# Finding the strain along [010] under uniaxial stress that gives ZrHf3SeS7 (Cm) a target uniaxial stress

Calculations with PBE+D3(BJ) in VASP are used to find out at which strain along [010] under uniaxial stress the uniaxial stress of ZrHf3SeS7 (Cm) equals −3.59 GPa, to within 0.30 GPa. The set of settings for which runs can be carried out is fixed to -2.4, -1.2, +1.2 and +2.4 %.

Starting at +2.4 %, the calculation returns 3.01 GPa. A result that is too high can be corrected with a known relation, namely that more stretching needs more tensile stress. Following it, the search continues at +1.2 %, which gives 1.56 GPa.

A linear estimate from the last two results places the target near −3.1 %. The next run is therefore at −2.4 %, the closest setting available, and it gives −3.47 GPa. That is close enough to the target of −3.59 GPa, and the search stops after three runs.